Our question is which of 12 crystals that contain chromium has a density of 6.64 g/cm³, allowing a tolerance of 0.20 g/cm³. We calculate the density with PBE in VASP, one candidate after another.

To guide the search, we use the mean atomic mass, which is already known for every candidate and is listed in the following table.

| candidate | structure | mean atomic mass (u) |
|---|---|---|
| Cr2MoO9 | P4/mmm | 28.7 |
| HfCrCN | P4/mmm | 64.1 |
| VCr2N3 | R32 | 32.8 |
| CrBiO3 | R32 | 61.8 |
| ScCr2CuS4 | P4/mmm | 42.6 |
| TiCr3N | R-3m | 43.6 |
| CrRuCN | R3m | 44.8 |
| CrNiC2O6 | R-3 | 23.1 |
| Cr3B4 | Immm | 28.5 |
| CrP | zinc blende | 41.5 |
| LuCrFeO4 | R3m | 49.5 |
| ZrCrRu2 | P4/mmm | 86.3 |

A helpful pattern comes from earlier results for crystals that contain chromium: when the mean atomic mass is higher, the density is mostly higher too. We use this to decide where to look. The first candidate is ZrCrRu2, and the calculation gives a density of 9.26 g/cm³. This is too high, so we next try a crystal with a lower mean atomic mass: HfCrCN, whose mean atomic mass is 64.1 u. It gives 9.93 g/cm³. The rule of thumb did not work for HfCrCN, whose result lies further from the target. The mean atomic mass is evidently not the whole story, and we keep searching. Since the result is too high, the next candidate should have a lower mean atomic mass. VCr2N3, at 32.8 u, gives 6.61 g/cm³. That is close enough to 6.64 g/cm³, which makes this crystal the one we wanted. We needed three runs to find it.